**Searching crystals that contain cadmium for a chosen elastic constant C12**

The aim is to find, among 12 crystals that contain cadmium, a crystal with an elastic constant C12 of 101.4 GPa, allowing 3.0 GPa. Calculations with PET-OMat-S in UPET 0.3.1 are done for one candidate after another.

The volume per atom of every candidate is already known from earlier calculations and is collected below.

| candidate | volume per atom (Å³) |
|---|---|
| NaCdSb (P4/nmm) | 28.438 |
| Zn4Cd4SeS7 (P3m1) | 23.565 |
| CrCd2Pt2Ru (R3m) | 19.681 |
| CdBi2O6 (P-31m) | 14.941 |
| GaCd3N (Pm-3m) | 20.198 |
| Cd2GePbO6 (R3) | 12.693 |
| Mn6Cd2CN (P4/mmm) | 12.834 |
| Al4CdAs4Se (R3m) | 24.584 |
| CdRuP2 (R3m) | 21.169 |
| CdSnSbN (P3m1) | 25.651 |
| CdCuSb (half-Heusler) | 21.541 |
| MgCd2Se2S (P3m1) | 21.823 |

Among crystals that contain cadmium, a larger volume per atom has mostly gone together with a lower elastic constant C12 in earlier results, and the search makes use of this.

1. We begin with NaCdSb, for which the calculation gives 15.0 GPa.
2. That falls short of the target, which points to a smaller volume per atom. The next candidate is CdBi2O6 (14.941 Å³), and it yields 101.5 GPa.

Since this result falls within the tolerance, this is the crystal that was sought, found after two runs.